Screening crystals of four elements for a prescribed mean nearest-neighbour distance

A crystal with a mean nearest-neighbour distance of 2.69 Å, within 0.03 Å, is sought among 9 crystals of four elements. One candidate at a time is calculated with vdW-DF-cx in SIESTA 5.4.2.

For all candidates, the mean atomic mass is known in advance, as listed below.

| candidate | mean atomic mass (u) |
|---|---|
| PtMoTe2Se2 (Pm) | 117.4 |
| Al4AsPN2 (P-42m) | 30.2 |
| CoPt3Si3Ge (Pm) | 100.1 |
| Sc2AlGaO6 (Cm) | 28.3 |
| AlInPCl (R3m) | 52.1 |
| SrZr2PbO6 (P4/mmm) | 57.3 |
| Cd4IN6Cl (C2) | 58.0 |
| In6Bi2Sb3P (Cm) | 125.3 |
| ScAl2InO6 (R3) | 31.0 |

We rely on a trend found in earlier results for crystals of four elements. A higher mean atomic mass there mostly comes with a larger mean nearest-neighbour distance. This trend informs which candidate to try.

The first candidate is Al4AsPN2, with a mean nearest-neighbour distance of 2.09 Å. Too low a result calls for a higher mean atomic mass. The candidate CoPt3Si3Ge, at 100.1 u, gives 2.39 Å. Since the value is too low, In6Bi2Sb3P is taken next for its higher mean atomic mass of 125.3 u. The result is 2.77 Å. A linear estimate gives a mean atomic mass of about 120.0 u. Among the remaining candidates, PtMoTe2Se2 comes closest at 117.4 u. It gives 2.59 Å. The search ended without a match after four runs. Based on the results so far and the search rule, the sought crystal should have a mean atomic mass between 117.4 u and 125.3 u. None of the untried candidates falls in this range. The closest result was that of In6Bi2Sb3P, with 2.77 Å.